At which share of Sb replaced by P does the Young's modulus of YSb (rock salt) reach 153 GPa, within 3 GPa? I answer this with PBEsol calculations in VASP. Runs are available at 0, 25, 50, 75 and 100 % and at no other setting.

The first calculation is at 25 %. It gives 104 GPa. The value is below the target. With a single run I cannot tell the direction, so I try 75 % next and get 133 GPa.

I moved in the right direction but fell short, so the next run is at 100 %, further on. It gives 153 GPa. This meets the target of 153 GPa within the tolerance, and the search stops.